The target is a volume per atom of 18.117 Å³ for Ag3Sn (Pmmn), with a tolerance of 0.009 Å³. The setting varied is strain along [010] under uniaxial stress, and each point is calculated with TM in VASP 6.6.1. No settings other than -1.5, -0.75, 0, +0.75 and +1.5 % can be run.

Starting from 0 % gives 18.163 Å³.

The value so far is too high. Since stretching a crystal usually gives it more volume, the next run uses −0.75 %, which gives 18.121 Å³. This meets the target within the tolerance, which ends the search.